### Finding the biaxial strain in the (110) plane at which AgGaS2 (I-42d) reaches a chosen minimum direct gap

For AgGaS2 (I-42d), we look for the biaxial strain in the (110) plane at which the minimum direct gap comes to 2.34 eV, allowing a deviation of 0.01 eV. Each run uses HSE06 in the unnamed plane-wave code. Calculations are available only at the following settings: -3, -1.5, +1.5 and +3 %.

A first calculation at +1.5 % returns 2.17 eV. One run cannot show whether to increase or decrease the setting, and the value is too low. At −3 % we obtain 2.34 eV. Here the result meets the target within the tolerance, and the search is complete after two runs.